# Screening crystals of space group P4/mmm by effective electron mass

Among 15 crystals of space group P4/mmm, we look for one with an effective electron mass of 0.22 mₑ, to within 0.02 mₑ. Each candidate is calculated in turn with PBE, using the unnamed plane-wave code.

The table below gives the band gap of the candidates, as found in earlier calculations.

| candidate | band gap (eV) |
|---|---|
| BaCaTi2O6 | 1.831 |
| BaSrTi2O6 | 1.807 |
| LiZr2BiO6 | 1.850 |
| HfTi2Pb3O9 | 1.671 |
| Na2Si2O5 | 1.118 |
| LaYAl2O6 | 3.139 |
| CaZr2SnO6 | 2.611 |
| ZrHfO4 | 3.303 |
| BaCaZr2O6 | 3.247 |
| BaHfAl2O6 | 2.113 |
| SrZnSn2O6 | 0.350 |
| La2YAlO6 | 1.878 |
| Sr2ZrPbO6 | 0.630 |
| Ba2NaTa3O10 | 2.196 |
| TaInSn2O6 | 1.588 |

In earlier results for crystals of space group P4/mmm, the band gap and the effective electron mass mostly rise together: a larger band gap tends to come with a larger effective electron mass. This informs which candidate we take.

1. The first candidate is Ba2NaTa3O10, and its effective electron mass comes out as 0.42 mₑ.
2. Since the value is too high, we pick a candidate with a smaller band gap. That is TaInSn2O6, at 1.588 eV, which yields 0.26 mₑ.
3. The result exceeds the target. Next comes Sr2ZrPbO6, with a smaller band gap of 0.630 eV, and it gives 0.21 mₑ.

This is the crystal we were looking for, and the search ends here.